In this example we search among 10 crystals that contain boron. The goal is a formation energy of −0.2645 eV/atom, within 0.0300 eV/atom. We run PBEsol calculations in VASP, one candidate after another. For each candidate, the mean nearest-neighbour distance has been calculated before. These values are collected below.

| candidate | structure | mean nearest-neighbour distance (Å) |
|---|---|---|
| B4SbAs5 | R3m | 2.1141 |
| FeCoPt2B2 | Fmm2 | 2.2412 |
| BSb | wurtzite | 2.2601 |
| MnAl2B6 | C2/m | 1.8998 |
| AlBAsN | Pmm2 | 1.8157 |
| MoB2 | R-3m | 1.9302 |
| YPd2B2C | I4/mmm | 1.9158 |
| LaVBN | P4/nmm | 1.9595 |
| Fe2PtRhB4 | Pm | 2.0195 |
| AlGa4BN6 | P3m1 | 1.8344 |

The mean nearest-neighbour distance is a good guide here. For crystals that contain boron, earlier results show that a larger mean nearest-neighbour distance mostly means a higher formation energy. We choose candidates with this in mind.

Let us begin with LaVBN. Its formation energy is −0.8413 eV/atom. The target is higher than this. We move to a crystal with a larger mean nearest-neighbour distance. That is FeCoPt2B2, at 2.2412 Å. The result is −0.0668 eV/atom. The result is above what we want. We turn to B4SbAs5, which has a smaller mean nearest-neighbour distance of 2.1141 Å. Its calculation gives 0.0644 eV/atom. Here the rule of thumb fails. B4SbAs5 moved us away from the target. The mean nearest-neighbour distance does not explain everything. We continue. To bring the value down I need a smaller mean nearest-neighbour distance, so I calculate Fe2PtRhB4 (2.0195 Å) and find −0.2703 eV/atom. The result for Fe2PtRhB4 is −0.2703 eV/atom. That lies within the tolerance. The search ends here.